At which biaxial strain in the (001) plane does the strain normal to the plane of CsCuO2 (Cmcm) reach -0.36 %, within 0.04 %? Calculations with PBEsol in VASP 6.6.1 answer this. We can run at -1.5, -0.75, +0.75 and +1.5 % and at no other setting.

The first run, at +0.75 %, gives -0.18 %. +1.5 % is run next, because the value is too high and a crystal that is stretched in a plane usually gets thinner across it. It gives -0.34 %. The target, -0.36 %, is met within tolerance, and the search ends.